### Worked exercise: searching crystals of four elements for a given Debye temperature

Among 14 crystals of four elements, one with a Debye temperature of 334.44 K, within 10.00 K, is to be found. Candidates are calculated one by one with SevenNet-0 in SevenNet 0.13.0. To guide the search, we use the mean atomic mass of each candidate, which is already available:

| candidate | structure | mean atomic mass (u) |
|---|---|---|
| Li2TaSbO6 | R3 | 41.3 |
| MgZnCd2Se4 | R3m | 78.8 |
| Sr5Sb2PO12 | P-1 | 45.2 |
| SiGeSn2O8 | P2 | 38.8 |
| HfV3CN3 | P4mm | 48.2 |
| K2ZnCdF6 | P4/mmm | 37.0 |
| SrHf2SnO6 | P4/mmm | 65.9 |
| Li3LaBiP | P3m1 | 66.6 |
| TiW2CN2 | P-6m2 | 75.9 |
| Ca2MgSbN | P4/mmm | 48.0 |
| Cs2LiLaI6 | Fm-3m | 117.3 |
| CoRuSiGe | P4mm | 65.2 |
| MgSn4Se2S3 | Cm | 75.3 |
| Ta2NbVN4 | Amm2 | 70.2 |

Since earlier results for crystals of four elements show the Debye temperature mostly falling as the mean atomic mass rises, we choose candidates with this in mind. We start with Sr5Sb2PO12. The calculation gives 421.03 K. This is too high, so we turn to a crystal with a higher mean atomic mass: CoRuSiGe, with 65.2 u. It gives 223.59 K. From a straight line through the last two results we estimate a mean atomic mass of 54.0 u. The nearest candidate left is HfV3CN3, with 48.2 u, giving 327.33 K. We have found the crystal we were looking for, which ends the search.